**Screening crystals of space group R3m for a chosen value of the minimum direct gap**

Among 13 crystals of space group R3m, the aim is to find one with a minimum direct gap of 2.64 eV, within 0.09 eV, calculating one candidate at a time with PBEsol in VASP.

From earlier calculations, the volume per atom is available for every candidate. These values appear in the table that follows.

| candidate | volume per atom (Å³) |
|---|---|
| KSe3Cl | 30.61 |
| CaTiO2F2 | 11.13 |
| Al3Ga5As4P4 | 21.48 |
| Al4InAs3P2 | 22.86 |
| Tl3AsO3 | 19.98 |
| ScAgS2 | 20.06 |
| AlHgAsSe | 25.47 |
| Zn3SeS2 | 20.27 |
| CdTe | 34.23 |
| ScAlO3 | 10.36 |
| Sr2SeSO2 | 21.25 |
| CsKNb2O6 | 13.76 |
| Zn3PbS4 | 22.12 |

The choice of the next candidate draws on earlier results for crystals of space group R3m: there, a larger volume per atom mostly accompanies a smaller minimum direct gap.

1. The first candidate is Zn3PbS4, with a minimum direct gap of 1.19 eV.
2. Next comes CsKNb2O6, chosen for its smaller volume per atom of 13.76 Å³ because the last result was too low, and it yields 2.59 eV.

With this result inside the tolerance, the search among crystals ends after two runs.